Using G0W0@r2SCAN in VASP 6.6.1, we calculate the band gap of 8 crystals of space group C2/m one by one until one reaches 4.53 eV within 0.10 eV. We take the crystal structures as relaxed with PBEsol and do not relax them again.

The following table lists the mean atomic mass, known beforehand for every candidate.

\begin{tabular}{lr}
\hline
candidate & mean atomic mass (u) \\
\hline
NaLi3O4 & 13.48 \\
Ga2HgSe2 & 99.60 \\
AlGa2Au3O6 & 71.11 \\
ZrW2O8 & 53.35 \\
Na7LiO8 & 18.49 \\
AlGa2Ag3O6 & 48.84 \\
AlGa2Cu3O6 & 37.76 \\
ZrMo2O8 & 37.37 \\
\hline
\end{tabular}

Earlier work on crystals of space group C2/m shows the band gap mostly falling as the mean atomic mass rises, so candidates with a higher mean atomic mass are expected to have a smaller band gap.

The first candidate is Na7LiO8, and its band gap comes out as 5.30 eV. Too high. The next candidate, ZrMo2O8, has a higher mean atomic mass (37.37 u) and yields 4.59 eV. With this result the search finds its crystal and stops after two runs.